Locating a required density of states near the Fermi level among crystals that contain zirconium

The question is which of 9 crystals that contain zirconium has a density of states near the Fermi level of 0.358 states/eV per atom, within 0.030 states/eV per atom. The density of states near the Fermi level is calculated for one candidate at a time with revPBE in SIESTA.

The table below lists the volume per atom of each candidate, as obtained in earlier calculations.

| candidate | volume per atom (Å³) |
|---|---|
| ZrTaGe2 (R-3m) | 19.718 |
| ZrC (rock salt) | 13.212 |
| Zr2GeSn (P3m1) | 24.921 |
| Sr2ZrNbO6 (P4/mmm) | 14.219 |
| ZrIr (CsCl type) | 18.108 |
| ZrWN2 (R-3m) | 11.272 |
| ZrTiSi4 (Amm2) | 15.849 |
| ZrTi2CoSi4 (Pm) | 15.574 |
| ZrCu (Cmcm) | 17.917 |

For crystals that contain zirconium, the density of states near the Fermi level is mostly higher where the volume per atom is larger, according to earlier results. This relation informs the selection.

The first candidate is Sr2ZrNbO6, with a calculated density of states near the Fermi level of 0.232 states/eV per atom.

Since the value falls short of the target, the next candidate should have a larger volume per atom. The calculation for ZrTiSi4, whose volume per atom is 15.849 Å³, gives 0.239 states/eV per atom.

To bring the result up, a candidate with a larger volume per atom is needed. The next calculation is for ZrCu, with a volume per atom of 17.917 Å³, and gives 1.004 states/eV per atom.

The search was closed after three runs. The range in which the sought volume per atom should lie, 15.849 Å³ to 17.917 Å³, was inferred from the accumulated results and the guiding rule. No untried candidate falls within it. The closest result was 0.239 states/eV per atom, obtained for ZrTiSi4.